For TaNbAg2O6 (R3), the question was at which biaxial strain in the (0001) plane its density would equal 7.87 g/cm³, to within 0.01 g/cm³. Runs with PBEsol in VASP were made to answer it. Only the settings 0, +1.2, +2.4 and +3.6 % were available for the runs.

Starting at +1.2 %, the first result was 8.04 g/cm³.
The value so far was too high. Since stretching a crystal usually lowers its density, the next run used +3.6 %, which gave 7.87 g/cm³.
This met the target within the tolerance, which concluded the search.